Which of 15 sheets that contain selenium has a minimum direct gap of 1.31 eV, to within 0.04 eV? The minimum direct gap is obtained candidate by candidate from LDA calculations in VASP 6.6.1. The mean nearest-neighbour distance of every candidate is known from earlier calculations and is given in the following table.

```
candidate,form,mean nearest-neighbour distance (Å)
PbSe,"turned 180°, Pb over a hollow",2.79
Ga4TeSe2S,single layer,2.41
Sb2TeSeS,3 layers,2.81
Sb2TeSe2,"parallel, Se over Se",2.85
Zr2HfSe6,single layer,2.64
NbReSe4,single layer,2.51
Zr3TeSeS4,single layer,2.58
Sn3Se2S4,2 layers,2.59
WSeS,"turned 180°, S over a hollow",2.43
Zr4Se3S5,single layer,2.56
Sn3TeSeS4,single layer,2.60
CdSe,single layer,2.71
PtSnSe4,single layer,2.53
WSe2,"turned 180°, Se over a hollow",2.51
SnSe2,2 layers,2.70
```

For sheets that contain selenium, previous results show a smaller minimum direct gap in most cases where the mean nearest-neighbour distance is larger. This relation directs the search. The search begins with SnSe2, whose minimum direct gap comes out as 0.86 eV. The value lies below the target. The search therefore moves to Zr4Se3S5, with a smaller mean nearest-neighbour distance of 2.56 Å, and obtains 0.59 eV. For Zr4Se3S5, the value departs from the target rather than approaching it. The mean nearest-neighbour distance thus accounts for only part of the variation, and further candidates are needed. Since the result is too low, Ga4TeSe2S is chosen next for its smaller mean nearest-neighbour distance (2.41 Å). Its calculation yields 1.51 eV. A linear estimate from the last two results puts the target near a mean nearest-neighbour distance of 2.44 Å. The nearest remaining candidate is WSeS, at 2.43 Å, which yields 1.29 eV. This crystal is therefore the one sought, and the search ends.